**Tuning the lattice parameter c of HfB2 (P6/mmm) by share of Hf replaced by Ta**

The question here is at which share of Hf replaced by Ta the lattice parameter c of HfB2 (P6/mmm) comes within 0.008 Å of 3.356 Å. I answered it with PBEsol calculations in VASP. I can only run the calculation at the following settings: 0, 25, 50, 75 and 100 %.

At 0 %, the first run gives 3.449 Å.

The first run was at an extreme setting and gave a value that was too high. Only settings on one side of it remain, so I continued with 50 %, which gives 3.358 Å.

I accepted this value, since it lies within the tolerance, and made no further runs.